# Finding a match for a given minimum direct gap in crystals that contain nitrogen

There are 13 crystals that contain nitrogen. We need one with a minimum direct gap of 2.16 eV within 0.10 eV. Each candidate is run separately with LDA in CP2K. From earlier calculations, the volume per atom of every candidate is known. It is listed below.

| candidate | structure | volume per atom (Å³) |
|---|---|---|
| GaAl3N4 | Cm | 10.4 |
| SiGe5N8 | R-3m | 9.4 |
| Al6As3P2N | P3m1 | 19.3 |
| YAl2InN4 | P-42m | 13.0 |
| YAlInN3 | I4mm | 11.8 |
| ScB2N3 | P6_3/mcm | 13.3 |
| Sc2GaN3 | I4/mmm | 10.4 |
| AlB3N4 | Amm2 | 6.8 |
| Y2AlN3 | Immm | 12.2 |
| MgScGaSnN4 | Pm | 13.0 |
| Ge3N4 | P6_3/m | 11.9 |
| Mg4SbNCl2 | I-4m2 | 19.2 |
| Ti2BrN2Cl | Pmm2 | 16.5 |

Earlier results on crystals that contain nitrogen are used here. In that group, the minimum direct gap is mostly smaller where the volume per atom is larger. Sc2GaN3 is calculated first and gives 0.31 eV. Too low. Next is a crystal with a smaller volume per atom: AlB3N4, at 6.8 Å³. It gives 3.41 eV. Linear estimate from the last two results: volume per atom near 8.3 Å³. Closest remaining candidate: SiGe5N8, at 9.4 Å³. Result: 2.21 eV. This crystal fits the target 2.16 eV. The search ends here, after three runs.